At which biaxial strain in the (001) plane does the mean nearest-neighbour distance of Si3GeC6 (Cm) come to 1.721 Å, within 0.001 Å? We answer this with calculations using PBE in Quantum ESPRESSO. Calculations were possible only at -2, -1, 0, +1 and +2 %.

We start at +2 %, which gives 1.736 Å. The value so far is too high. Since stretching a crystal usually moves its atoms apart, the next setting should lie on the side that corrects this, so we try +1 %, which gives 1.728 Å. Going by a straight line through the last two runs, the target lies at about +0.1 %. So the next run is at 0 %, the nearest possible setting, which gives 1.720 Å. That is close enough to the target of 1.721 Å, and the search stops after three runs.